Effective hole mass of WMo3Se2S6 (Cm) and the pressure required for a given value

Calculations with r2SCAN+D3(BJ) in VASP 6.6.1 are carried out at several values of the pressure until the effective hole mass of WMo3Se2S6 (Cm) lies within 0.008 mₑ of 0.712 mₑ. Only the settings 0, 1.5, 3 and 6 GPa may be used for the runs.

The first calculation, at 0 GPa, yields 0.766 mₑ.

At the extreme setting used first, the value was too high. This leaves only the settings on one side to be tried. The run at 3 GPa gives 0.668 mₑ.

The straight line through the two most recent results meets the target at about 1.7 GPa. The nearest possible setting is 1.5 GPa, and it gives 0.709 mₑ.

The result meets the target within the tolerance, and the search stops here, after three runs.